### Finding the pressure at which Ti (hcp) reaches a given density

Using LDA in SIESTA, we search for the pressure at which the density of Ti (hcp) lies within 0.040 g/cm³ of 4.971 g/cm³. The setting cannot be varied freely here, because results can be obtained at 0, 5, 10 and 15 GPa and at no other values.

A first calculation at 0 GPa yields 4.903 g/cm³. At this stage the value is too low. It is known that pressure raises the density, and so the setting 10 GPa should bring the value closer to the target. The run gives 5.252 g/cm³. The target therefore lies between the results at 0 GPa and 10 GPa, so the next run is at 5 GPa, which lies between them. It gives 5.083 g/cm³. The settings 0 GPa and 5 GPa are neighbours among those available, and the target of 4.971 g/cm³ lies between their results, yet neither result falls within the tolerance. The closer of the two is 0 GPa, with 4.903 g/cm³. A straight line drawn between the two results would reach the target at about 1.9 GPa.